## Screening crystals of space group P-62m that contain cobalt for a target volume per atom

Task: find which of 9 crystals of space group P-62m that contain cobalt has a volume per atom of 19.44 Å³, within 0.30 Å³. The volume per atom is calculated for one candidate at a time, with PBEsol in Quantum ESPRESSO.

The search starts from the known mean atomic mass of each crystal, listed here.

```
candidate	mean atomic mass (u)
Zr6Al2Co	73.36
Zr6InCoSb	93.65
TiCoSi	44.96
Co5Cu	59.70
Ti3Co3Si2Ge	49.91
Sc12MnCoTe4	64.65
Sc6CoTe2	64.87
TiCoGe	59.81
Zr6AlCoSb	83.89
```

Guide for the choice: among crystals of space group P-62m that contain cobalt, a higher mean atomic mass has mostly come with a larger volume per atom in earlier results. First candidate: Co5Cu. Its volume per atom is 10.50 Å³. Too low, so we look for a higher mean atomic mass. Zr6InCoSb has 93.65 u. It gives 20.64 Å³. The last two results, on a straight line, point to a mean atomic mass of about 89.63 u. Zr6AlCoSb (83.89 u) is nearest and gives 20.05 Å³. A straight line through the last two results puts the target at a mean atomic mass of about 73.80 u. Of those left, Zr6Al2Co comes nearest (73.36 u). It gives 19.48 Å³. This is the crystal in question, and the search is done.